**Setting the distance to the site's neighbours of TaNbN2 (Imm2) through the share of N replaced by B**

We determine the share of N replaced by B for which the distance to the site's neighbours of TaNbN2 (Imm2) comes to 2.2251 Å, within 0.0020 Å, by a sequence of calculations with r2SCAN in the unnamed plane-wave code. At settings other than 0, 5, 12.5 and 25 %, no runs could be done.

A first run is made at 12.5 %. It gives 2.2407 Å.

Being too high, the result calls for a change of setting whose direction is not yet known. The run at 25 % gives 2.2552 Å.

The last step went in the wrong direction. The next run is therefore at 5 %, on the other side, and gives 2.2399 Å.

Since the result moved toward the target without reaching it, the next run is made further on, at 0 %. It yields 2.2245 Å.

With 2.2245 Å at 0 %, the target of 2.2251 Å is met.

The following table records each run in the sequence in which it was made.

```
share replaced (%)  mean distance to neighbours (Å)
12.5                                         2.2407
25                                           2.2552
5                                            2.2399
0                                            2.2245
```